LiScO2 (P4_12_12): which thickness of a film with (001) faces gives an electron affinity of 1.336 eV, to within 0.004 eV? Calculations with HSE06 in Quantum ESPRESSO should answer this. Structures were relaxed beforehand with r2SCAN. The available settings are 4.9, 6.6, 8.2 and 9.9 Å. No runs are possible between or beyond them.

Run 1, at 8.2 Å, gives 1.365 eV.

That is above the target. With only one point the direction is unclear, so a second run at 4.9 Å, giving 1.424 eV.

The value moved the wrong way. Switched to the opposite side, 9.9 Å, which gives 1.336 eV.

That meets the target of 1.336 eV within tolerance. No further runs needed.

Summary of the runs above, earliest first.

```
thickness (Å)	electron affinity (eV)
8.2	1.365
4.9	1.424
9.9	1.336
```